The aim here is to find the pressure at which BaHf2PbO6 (P4/mmm) has a lattice parameter c of 8.156 Å to within 0.005 Å. We address this with PBEsol in VASP. Runs are available at 0, 2.5, 5 and 7.5 GPa and at no other settings.

Beginning at 2.5 GPa, we find 8.221 Å.
The value so far is too high. Since pressure usually shortens the lattice parameters, the next run moved to 5 GPa, which gave 8.186 Å.
Following a straight line through the two most recent runs, we expect the target around 7.1 GPa. At 7.5 GPa, the nearest available setting, we obtain 8.153 Å.
The result falls within the tolerance, so this setting is the one we keep.